We look for the biaxial strain in the (001) plane at which the strain normal to the plane of Si2GeO6 (C222) reaches 2.0 % within 0.2 %, and answer this with rigid-ion Morse calculations in LAMMPS 22 Jul 2025. The available settings are -1.6, -0.8, +0.8 and +1.6 %, and no others.

The first run, at +1.6 %, gives -2.0 %. The current result is too low. It is known that a crystal that is stretched in a plane usually gets thinner across it. The search accordingly steps to -0.8 %, where the value becomes 1.0 %.

Drawing a straight line through the last two results, we expect the target at about -1.60 %. The nearest setting, -1.6 %, yields 1.9 %. This is close enough to the target of 2.0 %, which ends the search after three runs.